### Search among gallium-doped crystals that contain sulfur for a given maximum gap near the Fermi level

Which of 9 gallium-doped crystals that contain sulfur has a maximum gap near the Fermi level of 1.41 eV, within 0.08 eV? This was determined by calculating the maximum gap near the Fermi level of one candidate at a time in the unnamed code with HSE06.

Earlier calculations provide change in volume per atom for all candidates, as summarised below.

| candidate | crystal structure | defect | change in volume (%) |
|---|---|---|---|
| In2S3 | R-3c | Ga-doped, cell of 30 atoms | -1.57 |
| Ag2HgSiS4 | I-42m | Ga-doped, cell of 32 atoms | -0.47 |
| CdCu2GeS4 | Pmn2_1 | Ga-doped, cell of 32 atoms | -0.62 |
| SiS2 | I-42d | Ga-doped, cell of 24 atoms | 0.35 |
| CdAg2SiS4 | Pmn2_1 | Ga-doped, cell of 32 atoms | 0.62 |
| ZnAlPS | R3m | Ga-doped, cell of 64 atoms | 0.25 |
| Zn3Cd2Se4S | R3m | Ga-doped, cell of 40 atoms | -0.17 |
| ZnCu2GeS4 | Pmn2_1 | Ga-doped, cell of 32 atoms | -0.02 |
| AlAg2BS4 | I-4 | Ga-doped, cell of 40 atoms | 2.83 |

Earlier results for gallium-doped crystals that contain sulfur indicate that those with a larger change in volume per atom mostly have a larger maximum gap near the Fermi level, and the choice was guided by this.

The search begins with Ga-doped ZnCu2GeS4. Its maximum gap near the Fermi level comes out as 1.82 eV. To bring the result down, Ga-doped Ag2HgSiS4 was tried, having a smaller change in volume per atom of -0.47 %. It gives 0.59 eV. From a straight line through the two most recent results, a change in volume per atom of about -0.17 % is expected to meet the target. Ga-doped Zn3Cd2Se4S, with -0.17 %, is nearest among those left and yields 1.34 eV. This crystal is thus the one that was sought, found after three runs.